### Finding a crystal with a given effective electron mass among single layers

Which of 11 single layers has an effective electron mass of 0.20 mₑ, within 0.02 mₑ? We calculate the effective electron mass for one candidate at a time, with optB88-vdW in CP2K 2026.2. PBE+D3(BJ) provides the relaxed structures. The calculations here start from them.

Here is the band gap of each candidate, as known from earlier calculations.

```
candidate     band gap (eV)
CdMoTeO6               3.28
Bi2Sb2Te4SeS           0.95
WMo2Se4S2              1.63
ZrHf3N4Cl4             2.25
HfSn2Se6               0.34
Ga2TeSe                1.22
BiSbTe2Se              0.98
PtS2                   1.82
GaInTeSe               1.24
In3Se2S                1.60
WMoTeSe3               1.37
```

For single layers, earlier results link the two properties: when the band gap is larger, the effective electron mass is mostly larger. We choose candidates with this in mind.

We start with ZrHf3N4Cl4. The result is 0.62 mₑ.

The result lies above the target. The next candidate needs a smaller band gap. We take Ga2TeSe (1.22 eV) and get 0.15 mₑ.

The linear estimate gives a band gap of about 1.33 eV. Of the crystals left, WMoTeSe3 lies nearest, at 1.37 eV. We get 0.54 mₑ.

This is too high. So we pick a crystal with a smaller band gap: GaInTeSe, with 1.24 eV. It gives 0.19 mₑ.

That matches the target of 0.20 mₑ, and we stop here after four runs.